### Searching crystals that contain phosphorus for a given density

Find, among 10 crystals that contain phosphorus, one with a density of 3.9 g/cm³ within 0.1 g/cm³. Each candidate is calculated in turn with PBEsol in VASP 6.6.1. The table below lists the mean atomic mass of each candidate, known in advance.

| candidate | mean atomic mass (u) |
|---|---|
| Sc2GaAs2P (P-6m2) | 57 |
| AlGa2InP4 (Pm) | 51 |
| Y2Sc2AlInP6 (P2/m) | 50 |
| Ga4InSbP4 (R3m) | 64 |
| LiBePS4 (I-4) | 25 |
| Rb2Ti2Cu2PN3 (Fmm2) | 47 |
| TaNb7P8 (Fmm2) | 67 |
| Ga3In3Sb5P (P31m) | 99 |
| TaP (WC type) | 106 |
| GaIn4As2P3 (Cm) | 77 |

Use the trend found earlier for crystals that contain phosphorus: a higher mean atomic mass mostly means a higher density.

Candidate 1 is Ga3In3Sb5P, which gives 5.5 g/cm³. To bring the value down, we choose a lower mean atomic mass. GaIn4As2P3 has 77 u and gives 5.0 g/cm³. A linear estimate places the target at about 29 u in mean atomic mass. Of the remaining crystals, LiBePS4 (25 u) is nearest. Result: 2.2 g/cm³. A straight line through the last two results puts the target at a mean atomic mass of about 57 u. Of the crystals left, Sc2GaAs2P comes nearest (57 u), and it gives 3.8 g/cm³. This is the one looked for. It agrees with 3.9 g/cm³ within the tolerance.